At which thickness of a film with (100) faces does the density of states near the Fermi level of Y3Al2 (P4_2/mnm) reach 1.33 states/eV per atom, within 0.01 states/eV per atom? Calculations with PBE in VASP 6.6.1 should answer this. The available settings are 4.1, 8.2, 12.4 and 16.5 Å, and no others.

A first run at 8.2 Å comes out at 1.23 states/eV per atom.
That falls short of the target. A second run at 16.5 Å should show the direction, and it gives 1.14 states/eV per atom.
That step went the wrong way, so the next run is on the other side, at 4.1 Å. It gives 1.32 states/eV per atom.
This meets the target, and we stop.